To find the strain along [001] under uniaxial stress at which Mg2C (antifluorite) had a mean nearest-neighbour distance of 2.330 Å, within 0.001 Å, a series of PBEsol calculations was run in Quantum ESPRESSO. The calculations were restricted to the settings -3.6, -2.4, -1.2 and 0 %, and no other values were accessible.

At 0 %, the first run gave 2.348 Å.

Because stretching a crystal usually moves its atoms apart, and the value obtained so far was too high, the appropriate next setting was −1.2 %. It gave 2.339 Å.

A linear estimate from the last two runs put the target at about −2.4 %, so the next run was made at the nearest available setting, −2.4 %. It gave 2.330 Å.

The result lay within the tolerance of the target, so the search for 2.330 Å was complete after three runs.